To find which of 12 crystals of three elements has a transverse speed of sound within 0.070 km/s of 3.069 km/s, I calculated the candidates in turn with PET-OMAD-S, using UPET. The table below lists the mean nearest-neighbour distance of each candidate, which I took from earlier calculations.

\begin{tabular}{lrr}
\hline
candidate & structure & mean nearest-neighbour distance (Å) \\
\hline
ZrHfSi4 & F222 & 2.65 \\
ScNi2Sn & Heusler & 2.67 \\
K2ICl & P4/mmm & 3.34 \\
AlInP2 & P3m1 & 2.41 \\
Cd3SnSe4 & P4/mmm & 2.81 \\
MgHfAs2 & R-3m & 2.71 \\
BPS4 & I-4 & 1.94 \\
Ti3TaGe2 & I4mm & 2.61 \\
CaPb3S4 & Pm-3m & 2.92 \\
Ni2HN & P-4m2 & 1.73 \\
KIn6Ag4 & P-6m2 & 2.90 \\
Y3ScS4 & Pm-3m & 2.70 \\
\hline
\end{tabular}

For crystals of three elements, previous results suggest that a larger mean nearest-neighbour distance tends to mean a lower transverse speed of sound, and I picked candidates accordingly.

The first candidate was ScNi2Sn. Its transverse speed of sound is 2.622 km/s. Too low. Next I took AlInP2, whose mean nearest-neighbour distance is smaller (2.41 Å), and got 3.048 km/s. So this one fits, and I did not need to look further.